## Screening crystals that contain gold by Young's modulus

Using MACE-MPA-0 in MACE 0.3.16, we calculate the Young's modulus of 12 crystals that contain gold one at a time until one comes to 58.8 GPa, within 4.0 GPa.

Earlier calculations provide the volume per atom of every candidate. We collect them in the following table.

\begin{tabular}{lrr}
\hline
candidate & structure & volume per atom (Å³) \\
\hline
Zn3Au & P-6m2 & 15.857 \\
Cu3AuO2 & R-3m & 14.268 \\
FeCo2Ni4Au & Pmm2 & 12.032 \\
CoAuSi2 & Pmn2\_1 & 14.066 \\
Cs2AlAuI6 & P4/mmm & 41.578 \\
AgAuPd2Sn & P3m1 & 19.594 \\
NiAuPdSn & P3m1 & 18.961 \\
In3CuAu2Sn6 & Cm & 26.273 \\
Au2SnBi & P-6m2 & 25.189 \\
Mn3Au3Sn2 & Amm2 & 18.075 \\
GaAuSe2 & R3m & 27.427 \\
InAuPdSn & P3m1 & 21.996 \\
\hline
\end{tabular}

Earlier results for crystals that contain gold show that those with a larger volume per atom mostly have a lower Young's modulus, and we use this to guide the choice.

In3CuAu2Sn6 goes first, with a Young's modulus of 18.9 GPa. Since this falls short, the next candidate should have a smaller volume per atom. We take InAuPdSn, with 21.996 Å³, and get 52.3 GPa. Drawing a straight line through the last two points, we expect the target at a volume per atom of roughly 21.164 Å³. AgAuPd2Sn, with 19.594 Å³, is nearest among those left. Its result is 62.6 GPa. With this result inside the tolerance, the search has found its crystal after three runs.